The task is to find, among 12 crystals of space group Cmmm, a crystal whose maximum zone-centre phonon frequency without LO shift is 681.9 cm⁻¹ within 20.0 cm⁻¹. We use SevenNet-0 in SevenNet 0.13.0 and calculate one candidate after the other. Each candidate comes with a known mean atomic mass, shown in this table.

```
candidate   mean atomic mass (u)
Sr3HfPb2O9                  66.6
HfNbO4                      55.9
Mo5B6                       49.5
SiSn3O8                     42.7
ScTaO4                      48.3
MnFe7Pt8                   125.4
Cs4HBr2F                    88.9
TaPO4                       46.0
TiSiO4                      23.3
TaV2MoO8                    42.2
YTaO4                       55.6
Mg3ZnSe4                    56.8
```

To choose the next candidate, we use a trend seen in earlier results for crystals of space group Cmmm: those with a higher mean atomic mass mostly have a lower maximum zone-centre phonon frequency without LO shift. We start with Mo5B6. Its maximum zone-centre phonon frequency without LO shift is 726.3 cm⁻¹. Since we are above the target, we move to a higher mean atomic mass and try YTaO4, with a mean atomic mass of 55.6 u. This gives 770.7 cm⁻¹. This goes against the rule of thumb: YTaO4 takes us further from the target. Clearly the mean atomic mass is not the only factor, and the search goes on. We need a lower result, which points to a higher mean atomic mass. Sr3HfPb2O9, with 66.6 u, gives 737.7 cm⁻¹. Fitting a straight line through the last two results, the target lies near a mean atomic mass of 85.2 u. So we try Cs4HBr2F, with a mean atomic mass of 88.9 u, and obtain 683.8 cm⁻¹. The result is within the tolerance, and this crystal is the one the search was after.